Among 13 crystals that contain zinc, I searched for one whose shear modulus is 18 GPa to within 2 GPa. Each candidate was calculated separately with MACE-MPA-0 in MACE.

The mean nearest-neighbour distance of each candidate is known from earlier calculations and is listed below.

| candidate | mean nearest-neighbour distance (Å) |
|---|---|
| Ba3ZnO (Pm-3m) | 2.9797 |
| Zn6Cd2Se3S5 (P3m1) | 2.4161 |
| ScZn5 (P6/mmm) | 2.6336 |
| Mg2ZnCdO4 (R-3m) | 2.1733 |
| Zn5Te2SeS2 (C222) | 2.4816 |
| TiZnCu2S4 (Pmn2_1) | 2.3194 |
| MgZn3O4 (P4/mmm) | 2.1486 |
| Zn8Ag3Au5 (Pm-3m) | 2.7518 |
| Mg5ZnAl3GaO12 (Cm) | 1.9457 |
| Mg2Zn2CdO5 (Cm) | 2.0137 |
| Mg6ZnCdSe8 (C2/m) | 2.7373 |
| LaCeZn17 (R3m) | 2.6567 |
| ZnHg2Se2S (Cm) | 2.4867 |

To choose among the candidates, I rely on earlier results for crystals that contain zinc, which show that those with a larger mean nearest-neighbour distance mostly have a lower shear modulus.

Starting candidate: Zn5Te2SeS2, result 22 GPa. Since the value exceeds the target, I took ScZn5, whose mean nearest-neighbour distance is larger at 2.6336 Å. The result was 53 GPa. Contrary to the rule of thumb, ScZn5 lies further from the target. The mean nearest-neighbour distance is evidently not all that counts, and I went on with further candidates. To bring the value down, I picked Ba3ZnO, with a larger mean nearest-neighbour distance (2.9797 Å), and got 15 GPa. The result is below the target. Next came Zn8Ag3Au5, with a smaller mean nearest-neighbour distance of 2.7518 Å, which gave 17 GPa. That matches the target of 18 GPa within the tolerance, so this is the crystal I was after.